Adjustment of biaxial strain in the (0001) plane to reach a prescribed minimum direct gap for Si3N4 (P31c)

For Si3N4 (P31c), the biaxial strain in the (0001) plane giving a minimum direct gap of 4.81 eV within 0.02 eV is located with PBE calculations in VASP. Only -1, -0.5, 0, +0.5 and +1 % are supported as settings for new runs.

Starting at +0.5 %, the result is 4.62 eV.

Since the result is too low and one run does not show the direction, -0.5 % is tried next. The result is 4.82 eV. This result lies within the tolerance of the target value, so no further runs were made.